This section determines, by calculation with PBEsol in VASP, the pressure that gives BaFe2P2 (I4/mmm) a lattice parameter a of 3.739 Å to within 0.003 Å. At settings other than 0, 2.5, 5 and 10 GPa, no runs could be done.

At 0 GPa, the first calculation yields 3.774 Å. It is known that pressure usually shortens the lattice parameters. With the current value too high, the search therefore moves to 5 GPa, where the result is 3.738 Å. At 5 GPa the value is 3.738 Å, which satisfies the target. In all, two runs were required.